Search among crystals of space group Pnma for a target formation energy

This search goes through 10 crystals of space group Pnma to find a formation energy of -2.648 eV/atom within 0.080 eV/atom. The calculations use PBE+U in VASP, one candidate at a time. Below, each candidate is listed with its known mean atomic mass.

| candidate | mean atomic mass (u) |
|---|---|
| EuGaNi2 | 85 |
| CrCdGeO4 | 43 |
| NaMnPO4 | 25 |
| GdFeO3 | 52 |
| NaVGeO4 | 30 |
| GdAlAu | 127 |
| GdIrSn | 156 |
| GdErSe3 | 112 |
| YCoO3 | 39 |
| Eu2BN2F | 60 |

Earlier results are available for crystals of space group Pnma. They show that the formation energy mostly rises with the mean atomic mass, so a higher mean atomic mass points to a higher formation energy. This guides the selection.

The search starts with CrCdGeO4, which gives -1.880 eV/atom. The result is above the target. A lower mean atomic mass is chosen next: NaVGeO4, with 30 u, which gives -2.258 eV/atom. Since the value is too high, NaMnPO4 is taken next for its lower mean atomic mass of 25 u. The result is -2.585 eV/atom. This crystal is the one that was sought. Its value matches the target of -2.648 eV/atom within the tolerance.